We ask at which share of Hf replaced by Ti the density of HfO2 (P4_2/nmc) reaches 4.491 g/cm³, within 0.300 g/cm³. We answer this with PBEsol calculations in VASP. Calculations are available only at 0, 25, 50, 75 and 100 %.

The first run, at 75 %, gives 6.216 g/cm³. This value is too high. One run does not show the direction, so we try 25 %. It gives 9.237 g/cm³. The last step went the wrong way. We move to the other side, to 100 %. It gives 4.573 g/cm³. This is within the tolerance, so no further run is needed.